A search of crystals of three elements for a given mean nearest-neighbour distance

The task is to find, among 13 crystals of three elements, one with a mean nearest-neighbour distance of 1.974 Å ± 0.040 Å. Candidates are calculated one after another with PBEsol in GPAW.

The following table lists the candidates with their mean atomic mass, which is known beforehand.

| candidate | mean atomic mass (u) |
|---|---|
| Ta2VC3 (P-6) | 74.81 |
| CuAgO (Cmme) | 62.47 |
| Mg2CdAu (Heusler) | 89.50 |
| Sn2SeS (P2_1/c) | 87.11 |
| Al2PtIr (Heusler) | 110.32 |
| CrCo2Si (Heusler) | 49.49 |
| Fe3Co4Pt (Cmmm) | 74.79 |
| GaInS3 (P6_3/mmc) | 56.14 |
| TiSnF6 (Fm-3m) | 35.07 |
| CdHgS2 (Cm) | 94.28 |
| ZrHfSe4 (I-4m2) | 97.60 |
| CsTiI3 (cubic perovskite) | 112.30 |
| ZrSiC2 (Cm) | 35.83 |

In earlier results for crystals of three elements, those with a higher mean atomic mass mostly also had a larger mean nearest-neighbour distance. This trend is used to decide which candidate to try next.

Candidate 1 is Fe3Co4Pt, giving 2.431 Å.

The value is too high, so the search turns to a lower mean atomic mass: ZrSiC2, at 35.83 u, gives 1.975 Å.

With this the search is complete. This crystal meets the target of 1.974 Å within the tolerance.